At which pressure the volume per atom of AlAgTe2 (I-42d) comes to 27.254 Å³, within 0.090 Å³, is settled here by calculations with LDA in SIESTA. Only the settings 0, 1.5, 3 and 4.5 GPa were available for the runs.

Starting at 0 GPa, the calculation gives 29.110 Å³. It is known that pressure lowers the volume per atom. With the present value too high, the next run therefore uses 3 GPa, which yields 27.792 Å³. The last two runs, joined by a straight line, place the target at about 4.2 GPa. At 4.5 GPa, the nearest setting to that, the result is 27.243 Å³. Since this result is close enough to the target of 27.254 Å³, the search ends.